### Which biaxial strain in the (001) plane gives Al2Ni2CuAg (Amm2) the mean nearest-neighbour distance I wanted

To find the biaxial strain in the (001) plane that brings the mean nearest-neighbour distance of Al2Ni2CuAg (Amm2) to 2.42 Å (within 0.01 Å), I ran a series of PBEsol calculations in GPAW 26.7.0. For this I'm restricted to runs at 0, +1.2, +2.4 and +3.6 %.

I started at +3.6 % and got 2.47 Å. The current value is too high. I went to +2.4 % because stretching a crystal usually moves its atoms apart, and that run returned 2.45 Å. The change was in the right direction, just too small, so the next run was at +1.2 %, which gives 2.44 Å. That moves toward the target but falls short, so I pushed on to 0 %. The result is 2.42 Å. That is within the tolerance, so I stopped there.